Goal: the biaxial strain in the (0001) plane where Al2O3 (R-3c)'s maximum zone-centre phonon frequency without LO shift comes to 770.02 cm⁻¹, within 2.00 cm⁻¹. Calculations are done with PBEsol in GPAW. The choice of setting is limited to -2.25, -1.5, -0.75 and 0 %.

First run: −1.5 %. Result: 756.70 cm⁻¹. This is below the target. With only one run, the direction is unclear. So we also run at −0.75 %. The result is 744.28 cm⁻¹. From the last two runs, a straight line puts the target at about −2.30 %. The nearest setting is −2.25 %. There we get 769.30 cm⁻¹. That is close enough. The search took three runs.